### Crystals that contain zinc: a search by formation energy

Our task is to find, among 12 crystals that contain zinc, a crystal whose formation energy is −0.37 eV/atom, within 0.09 eV/atom. We use r2SCAN in VASP 6.6.1 and calculate one candidate after another.

Here is the mean nearest-neighbour distance for each candidate, as found in earlier calculations:

```
candidate  structure  mean nearest-neighbour distance (Å)
ZnCdHgS3        P3m1                               2.4419
ZnSnBiP         Pmm2                               2.5351
CaZnCd2O4      P-42m                               2.0772
ZnCu2         I4/mmm                               2.5004
LaZn3O4        P-43m                               2.0809
ZnTe       rock salt                               2.8666
Mg3Zn5Te8         Pm                               2.6759
HfZn3         I4/mmm                               2.7309
Zn5TeS4        I-4m2                               2.3768
Zn2SeS        Pmc2_1                               2.3645
CaZnO2      I4_1/amd                               2.0800
ZnSiO3           R32                               1.8328
```

For crystals that contain zinc, a larger mean nearest-neighbour distance mostly goes with a higher formation energy, as earlier results show. That helps us decide which candidate to try. We start with ZnSiO3. Its formation energy comes out as −2.29 eV/atom. Too low. So we look for a larger mean nearest-neighbour distance and choose ZnSnBiP, at 2.5351 Å. Its result is −0.01 eV/atom. A straight line through the last two results puts the target at a mean nearest-neighbour distance of about 2.4242 Å. Of the crystals left, ZnCdHgS3 comes nearest, with 2.4419 Å, and it gives −0.62 eV/atom. With a straight line through the last two results, the target should be at a mean nearest-neighbour distance of about 2.4801 Å. Nearest to that among the rest is ZnCu2, at 2.5004 Å, which gives −0.06 eV/atom. Here the search comes to an end without a hit. To see why, look at the range: based on what we have computed and the rule behind the search, the mean nearest-neighbour distance should sit between 2.4419 Å and 2.5004 Å. Every candidate still left lies outside it. Of the crystals we did compute, ZnCdHgS3 came closest, with −0.62 eV/atom.